The task is to find which of 11 crystals of three elements has a minimum direct gap of 2.8 eV, within 0.2 eV. The minimum direct gap is computed with HSE06@PBE in GPAW, one candidate at a time. Structural relaxation was done separately, with PBEsol, ahead of the calculations reported here. The mean atomic mass is already known for every candidate and is listed below.

| candidate | structure | mean atomic mass (u) |
|---|---|---|
| RbBiS2 | R-3m | 89.64 |
| Ge2SiN4 | R3m | 32.77 |
| MgZnSe2 | Cm | 61.91 |
| LaAlO3 | Cmcm | 42.78 |
| In3Br2Cl | P-6m2 | 89.95 |
| AlGa3P4 | P3m1 | 45.01 |
| MgGeO3 | R-3 | 28.99 |
| Rb2Zr2O5 | P4/mmm | 48.15 |
| TaGaO4 | P2/c | 52.44 |
| Mg3SeS2 | I-4m2 | 36.00 |
| NaGaTe2 | I4/mcm | 86.98 |

In earlier results for crystals of three elements, candidates with a higher mean atomic mass mostly showed a smaller minimum direct gap. That trend guides the selection here.

The calculation for LaAlO3, our first candidate, returns 6.1 eV. To bring the value down toward the target, we try a higher mean atomic mass. RbBiS2, at 89.64 u, gives 2.4 eV. A straight line through the last two results suggests a mean atomic mass near 84.57 u. NaGaTe2, at 86.98 u, is the nearest remaining candidate and yields 0.8 eV. The result for NaGaTe2 moved away from the target, against the rule of thumb, so mean atomic mass is not all that counts. The search continues. Since the value is too low, the next choice is MgZnSe2, whose mean atomic mass of 61.91 u is lower. It yields 2.8 eV. This is close enough to the target, and the search among the candidates ends here after four runs.